Target: a substitution energy of −0.563 eV, within 0.050 eV, among 14 tellurium-doped crystals. Method: PET-MAD-S 1.6 in UPET 0.3.1, one candidate per run. The following values of change in volume per atom come from earlier calculations on the candidates.

```
candidate    crystal structure                                                                 defect  change in volume (%)
GaIn3As4                   R3m                                             Te-doped, cell of 32 atoms                   1.8
In3AgP2Se2               P-4m2                                             Te-doped, cell of 32 atoms                   2.4
BaS2                      C2/c                                             Te-doped, cell of 24 atoms                   2.5
La6Bi3SbAs2               C2/m                                             Te-doped, cell of 36 atoms                  −0.2
AlIn2P3                   P3m1                                             Te-doped, cell of 24 atoms                   2.9
Zn2PBr                    P3m1                                             Te-doped, cell of 36 atoms                   2.5
Al2Ga2SbP3                 R3m                                             Te-doped, cell of 32 atoms                   0.2
Cd3Hg3Se5S                P3m1                                             Te-doped, cell of 36 atoms                   1.1
In2SbAs                    R3m                                             Te-doped, cell of 28 atoms                   0.6
MgCuAs                  P4/nmm                                             Te-doped, cell of 24 atoms                   3.5
BiAsSe                    Pnma                                             Te-doped, cell of 24 atoms                   1.3
Y2Pt2BiSb                  R3m                                             Te-doped, cell of 24 atoms                   0.5
LiInSe2               I4_1/amd                                             Te-doped, cell of 32 atoms                   1.8
Ga2InAs3                    Cm  Te-doped, +0.8% biaxial strain in the (10-10) plane, cell of 24 atoms                   1.7
```

The choice of candidates is guided by a trend seen in earlier results for tellurium-doped crystals: where the change in volume per atom is larger, the substitution energy is mostly higher as well.

Starting with Te-doped La6Bi3SbAs2, the calculated substitution energy is −1.760 eV. The value is too low. We move to a larger change in volume per atom and take Te-doped GaIn3As4 (1.8 %), which gives −0.051 eV. A straight line through the last two results puts the target at a change in volume per atom of about 1.2 %. Of the remaining candidates, Te-doped Cd3Hg3Se5S comes nearest (1.1 %), and it gives 0.480 eV. The rule of thumb fails for Te-doped Cd3Hg3Se5S, whose result moved away from the target. The change in volume per atom is not all that counts, and further candidates are tried. Since the value is too high, the next crystal should have a smaller change in volume per atom. The choice is Te-doped Al2Ga2SbP3, at 0.2 %, and it yields −0.539 eV. This crystal is the one that was looked for, so the search ends here.